### The Debye temperature of crystals of space group Cmmm and the search for a match

Among 10 crystals of space group Cmmm, we seek one whose Debye temperature is 281.3 K, within 30.0 K. Calculations with r2SCAN in VASP check the candidates one at a time. Earlier calculations supply one number per candidate: its volume per atom. The table gives these numbers.

<table>
<tr><th>candidate</th><th>volume per atom (Å³)</th></tr>
<tr><td>Si2SnPbO8</td><td>10.30</td></tr>
<tr><td>NbW</td><td>16.79</td></tr>
<tr><td>TiGeO4</td><td>9.96</td></tr>
<tr><td>SnPb3S4</td><td>26.16</td></tr>
<tr><td>RuWO4</td><td>10.89</td></tr>
<tr><td>AuPd3</td><td>15.63</td></tr>
<tr><td>SiGeO4</td><td>8.55</td></tr>
<tr><td>SnPb3Se4</td><td>28.97</td></tr>
<tr><td>Si3GeO8</td><td>8.17</td></tr>
<tr><td>SnPb3Te4</td><td>34.28</td></tr>
</table>

For crystals of space group Cmmm, earlier results point one way. When the volume per atom is larger, the Debye temperature is mostly lower. That helps decide which candidate to try. We start with SiGeO4. The result is 946.1 K. Too high. SnPb3Se4 has a larger volume per atom, namely 28.97 Å³, so it comes next. It gives 214.9 K. Draw a straight line through the last two points. It reaches the target at a volume per atom of roughly 27.12 Å³. SnPb3S4, at 26.16 Å³, is the closest match left. It gives 242.6 K. That is too low. So the next crystal should have a smaller volume per atom. We pick NbW, with 16.79 Å³. It gives 301.2 K. That matches the target of 281.3 K. The search ends here, after four runs.